**Searching among crystals that contain aluminium for a given bulk modulus**

Worked exercise: from a list of 14 crystals that contain aluminium, identify one with a bulk modulus of 73.44 GPa, give or take 5.00 GPa. The calculations use PET-OMat-S+D3(BJ) in UPET 0.3.1 and are done one by one. Earlier calculations have provided the mean nearest-neighbour distance for every candidate. These are collected in the following table.

| candidate | structure | mean nearest-neighbour distance (Å) |
|---|---|---|
| AlInBi2 | P-4m2 | 2.8101 |
| Al4SbAs2P | P-42m | 2.4453 |
| AlGaInN3 | Cm | 1.9502 |
| Al2AsP | Pm | 2.3889 |
| AlB2AsP2 | Imm2 | 2.0672 |
| YAlGa2N4 | Pm | 1.9479 |
| AlGa4In2P7 | Imm2 | 2.4011 |
| Al7GaTe4Se4 | R3m | 2.5394 |
| YSc2AlN4 | P4/mmm | 2.0916 |
| AlGaIn4Sb6 | Cm | 2.7319 |
| InAlSb2 | R3m | 2.7058 |
| Al3B2SbAs4 | Cm | 2.2683 |
| Al2Ga2In2Sb5As | Pm | 2.6300 |
| Al2Ga4Sb3As3 | P3m1 | 2.5193 |

Among crystals that contain aluminium, a larger mean nearest-neighbour distance has mostly gone with a lower bulk modulus in earlier results, and this guides which candidate to try.

For the first candidate, YAlGa2N4, we obtain a bulk modulus of 152.16 GPa.

That is too high, so we turn to a crystal with a larger mean nearest-neighbour distance: AlGa4In2P7, whose mean nearest-neighbour distance is 2.4011 Å. It gives 77.08 GPa.

So this is the crystal we were seeking, and no further candidates need be examined.